Calculations with PBE+D3(BJ) in GPAW, carried out for one candidate at a time, are used to find which of 13 crystals that contain hafnium has a formation energy of −1.5142 eV/atom within 0.0300 eV/atom.

The candidates and their previously known mean atomic mass are as follows.

```
candidate	structure	mean atomic mass (u)
ZrHf3Se2S6	Cm	81.42
HfPtSe3S	Pm	107.09
Zr2HfTaS8	P2/m	66.53
ZrHfI8	P2	128.49
Hf4PtSe2S8	Cm	88.23
ZrHfSe4	P-3m1	97.60
ZrHfTeSeS2	Pm	90.07
Hf5Se2S8	P-3m1	87.12
HfTeS2	P2_1/m	92.55
HfTiSe2S2	P2/m	74.74
HfVW2S8	Pmm2	71.13
HfMoSe4	P2/m	98.39
Hf4TeSe6S	Pm	112.29
```

Among crystals that contain hafnium, a higher mean atomic mass has in earlier results mostly gone together with a higher formation energy, and the selection follows this relation.

The first candidate is ZrHfI8, with a formation energy of −1.2649 eV/atom.

As the result exceeds the target, the next candidate has a lower mean atomic mass. This is HfPtSe3S, at 107.09 u, which gives −0.8321 eV/atom.

The calculation for HfPtSe3S contradicts the rule of thumb, moving the result away from the target. Other factors besides the mean atomic mass play a role, and the search continues. Since the result is too high, HfVW2S8 is chosen next for its lower mean atomic mass (71.13 u). Its calculation yields −1.0189 eV/atom.

A result above the target calls for a crystal with a lower mean atomic mass. The next candidate, Zr2HfTaS8 (66.53 u), gives −1.5351 eV/atom.

This crystal thus meets the target of −1.5142 eV/atom within the tolerance and ends the search after four runs.